Target defect formation energy among point defects in crystals that contain tantalum

Among 13 point defects in crystals that contain tantalum, one with a defect formation energy of 18.594 eV ± 0.700 eV is to be found. LDA calculations in VASP are made for one candidate at a time. The outward shift of the neighbours of each candidate, known from earlier calculations, is listed in the table below.

| candidate | crystal structure | defect | mean outward shift of neighbours (Å) |
|---|---|---|---|
| TaNbN2 | P-6m2 | N vacancy, cell of 35 atoms | 0.0 |
| TiTaCo6 | P4/mmm | Ta-on-Ti antisite, cell of 32 atoms | 0.0 |
| TaSbO5 | Pm | O vacancy (next to 2 Sb and 1 Ta), cell of 27 atoms | 0.0 |
| TaCo3CuW | R3m | Ta vacancy, cell of 23 atoms | 0.0 |
| HfTaC2 | R-3m | Hf-on-Ta antisite, cell of 28 atoms | 0.0 |
| Li2TaNbO6 | R3 | Nb vacancy, cell of 39 atoms | 0.3 |
| K2TaNbO6 | P4/mmm | K vacancy, cell of 29 atoms | 0.0 |
| TaAlSi2O8 | I-4m2 | Al-on-Si antisite (site 2 of 2), cell of 24 atoms | 0.1 |
| TaNb3N4 | Pmm2 | N vacancy (next to 4 Nb and 2 Ta), cell of 31 atoms | 0.0 |
| LaTaO4 | Cmc2_1 | La vacancy, cell of 23 atoms | 0.1 |
| YScTa2O8 | P2 | Ta vacancy (site 2 of 2), cell of 23 atoms | 0.3 |
| TiTaAl4 | Amm2 | Ta vacancy, cell of 35 atoms | 0.0 |
| Ta2NbAl9 | C2/m | Ta vacancy, cell of 35 atoms | 0.0 |

Among point defects in crystals that contain tantalum, a larger outward shift of the neighbours has mostly been found together with a higher defect formation energy in earlier results. The choice of the next candidate was guided by this.

The Hf-on-Ta antisite in HfTaC2 is calculated first, and its defect formation energy comes out as -0.674 eV. Too low a value is found, so the search moves to a larger outward shift of the neighbours. For the Ta vacancy in YScTa2O8, with 0.3 Å, 18.456 eV is obtained. Since the result lies within the tolerance of the target, the search among the crystals is ended here, after two runs.